Screening of crystals with the half-Heusler structure for a chosen Grüneisen parameter

The question here is which of 9 crystals with the half-Heusler structure has a Grüneisen parameter of 1.20, within 0.01. I calculated the Grüneisen parameter for one candidate at a time with PBEsol in VASP.

For each candidate, the Debye temperature was already available from earlier calculations. These values are as follows.

| candidate | elastic Debye temperature (K) |
|---|---|
| ZrPdSi | 381.8 |
| NbFeSb | 406.7 |
| LuNiBi | 265.0 |
| ScAuSi | 315.4 |
| NbFeAs | 475.9 |
| NbFeBi | 302.9 |
| LiAlGe | 497.4 |
| RuMoSi | 426.4 |
| ZrCoAs | 444.8 |

Earlier results for crystals with the half-Heusler structure show that those with a higher Debye temperature mostly have a smaller Grüneisen parameter, and I used this to guide the choice. I began with RuMoSi, which gave 1.50. The value was too high. LiAlGe has a higher Debye temperature (497.4 K) and gave 1.20. Its value matches the target of 1.20 within the tolerance, so this is the crystal I was looking for.